For MgTe (wurtzite), the biaxial strain in the (0001) plane is varied until the volume per atom equals 34.92 Å³ within 0.04 Å³. Each run is a PET-OMat-S calculation in UPET. Calculations can be carried out for -1, -0.5, 0, +0.5 and +1 % only, and at no other setting.

At +0.5 %, the first result is 34.73 Å³. Stretching a crystal usually gives it more volume. With the value too low, this points to +1 % as the next setting. Result: 34.94 Å³. This satisfies the tolerance, so no further runs are needed. Total: two runs. By interpolation between the runs, exactly 34.92 Å³ corresponds to about +0.952 %.